Our target is a volume per atom of 15.29 Å³ for WMo4 (I4/m), within 0.01 Å³. We vary the biaxial strain in the (100) plane and calculate each setting with LDA in Quantum ESPRESSO. Here the calculation accepts only a few settings, namely 0, +0.5, +1 and +1.5 %.

Our first setting is +0.5 %. It gives 15.20 Å³. The value so far is too low. Since stretching a crystal usually gives it more volume, we move to +1 %, which gives 15.29 Å³. We are now within the tolerance, so no further run is needed. The search takes two runs in total.